**Hunting for a particular volume per atom among crystals of space group P2/m**

We look for a crystal with a volume per atom of 20.43 Å³, within 0.40 Å³, among 9 crystals of space group P2/m, calculating one candidate after another with rVV10 in the unnamed plane-wave code. For every candidate, the mean atomic mass is known in advance:

| candidate | mean atomic mass (u) |
|---|---|
| TaSnTe4 | 135 |
| HfPtS4 | 84 |
| TiV3O8 | 27 |
| Cd3HgO4 | 75 |
| TiSnSe4 | 80 |
| ZrHfS4 | 66 |
| SiSeS | 46 |
| PtWS4 | 85 |
| ZrTiSe4 | 76 |

Previous results for crystals of space group P2/m suggest a useful rule: where the mean atomic mass is higher, the volume per atom is mostly larger too. The search makes use of this. The first candidate is ZrHfS4, with a volume per atom of 22.90 Å³. Since the value is above the target, a crystal with a lower mean atomic mass comes next. SiSeS, whose mean atomic mass is 46 u, yields 20.53 Å³. With that result, the search has found its crystal, after two runs.